Crystals of three elements screened for elastic constant C33

Which of 11 crystals of three elements has an elastic constant C33 of 65 GPa, within 10 GPa? The elastic constant C33 is calculated with PBE in the unnamed plane-wave code, one candidate at a time.

Earlier calculations give the volume per atom for each candidate. The values are listed below.

| candidate | structure | volume per atom (Å³) |
|---|---|---|
| NdHS | P4/nmm | 16.56 |
| Ta2WN3 | P-62m | 11.36 |
| SiPb3Se | P3m1 | 31.53 |
| SrHfO3 | P4/mbm | 14.03 |
| MgSiO3 | R-3 | 9.06 |
| Ag3SI | R3 | 24.08 |
| TaNbN | P4/nmm | 13.24 |
| MgZnO2 | P-6m2 | 11.58 |
| Rb2NiO2 | I4/mmm | 23.74 |
| Li2SnF6 | P-31m | 11.34 |
| MoSiAs | P4/nmm | 15.56 |

We rely on a trend seen in crystals of three elements. There, the elastic constant C33 is mostly lower when the volume per atom is larger. The trend applies only to crystals of three elements. For the first candidate, TaNbN, the elastic constant C33 is 373 GPa. The result is above the target, so we pick a crystal with a larger volume per atom. This is Ag3SI, with 24.08 Å³. It yields 50 GPa. The last two results, joined by a straight line, suggest a volume per atom of about 23.58 Å³. Next is Rb2NiO2, whose volume per atom of 23.74 Å³ comes nearest. It gives 60 GPa. This crystal meets the target. No further candidates are needed.